**LaAlO3 (I4/mcm): strain along [001] under uniaxial stress needed for a chosen band gap**

Goal: find the strain along [001] under uniaxial stress at which the band gap of LaAlO3 (I4/mcm) reaches 3.40 eV, within 0.02 eV. Calculations with TPSS in VASP answer this. Before these runs, all structures were relaxed using PBE. Calculations are available at 0, +1, +2 and +3 % and at no other settings.

A first calculation at 0 % yields 3.55 eV. +2 % comes next, because the first run, made at an extreme setting, gave too high a value and left settings on one side only. Result: 3.28 eV.

Following a straight line through the last two runs, about +1.1 % should hit the target. At +1 %, the nearest setting available, the result is 3.41 eV. The search ends with this run, as the result lies within the tolerance.